### Screening crystals that contain potassium by minimum direct gap

Among 11 crystals that contain potassium, we look for one with a minimum direct gap of 9.26 eV ± 0.20 eV. Candidates are calculated one by one with mBJ in VASP. All structures were taken from an earlier relaxation with PBEsol.

The mean atomic mass of each candidate is already known:

| candidate | structure | mean atomic mass (u) |
|---|---|---|
| KCdSb | P4/nmm | 91.09 |
| KLiTaNbO6 | R3 | 41.59 |
| KLaTi2O6 | Amm2 | 36.97 |
| KNaI2O8 | R-3m | 36.99 |
| K2PtC2 | P-3m1 | 59.46 |
| KInH2S2 | Pm | 36.68 |
| KTaO3 | R-3 | 53.61 |
| K2NbBiO6 | Fm-3m | 47.61 |
| K2GeF6 | P-3m1 | 29.42 |
| K3LiGe4 | Pnma | 51.84 |
| K3Na3Au6As4 | Cm | 104.24 |

Earlier calculations on crystals that contain potassium show mean atomic masses and minimum direct gaps mostly moving in opposite directions: a higher mean atomic mass tends to come with a smaller minimum direct gap. The search relies on this. The first calculation, for K2NbBiO6, gives a minimum direct gap of 1.15 eV. Since the value falls short of the target, we pick K2GeF6, with a lower mean atomic mass of 29.42 u. Its result is 9.37 eV. With this result, the crystal fits the target of 9.26 eV, and no further candidates are needed. The search took two runs.